At which share of C replaced by B does the lattice parameter a of VWC2 (Pmm2) reach 2.804 Å, within 0.002 Å? We answer this with r2SCAN calculations in VASP. Only the settings 0, 6.25, 12.5 and 25 % are available for runs.

Start with 6.25 %: the result is 2.779 Å. Too low. To learn which way to move, we run a second time at 25 % and get 2.805 Å. That is close enough to 2.804 Å, so we stop.